To establish the biaxial strain in the (0001) plane that gives SnPbSeS (R3m) a strain normal to the plane of 1.660 % (tolerance 0.200 %), a series of PBEsol calculations was performed with VASP. Runs are available at -1.6, -0.8, +0.8 and +1.6 % and at no other settings.

The first calculation, at −0.8 %, gave 0.875 %. The value obtained so far was too low. Since a crystal that is stretched in a plane usually gets thinner across it, the next run used −1.6 %, which gave 1.735 %. With this value inside the tolerance, the search was concluded. Interpolating between the runs, exactly 1.660 % would be reached at about −1.530 %.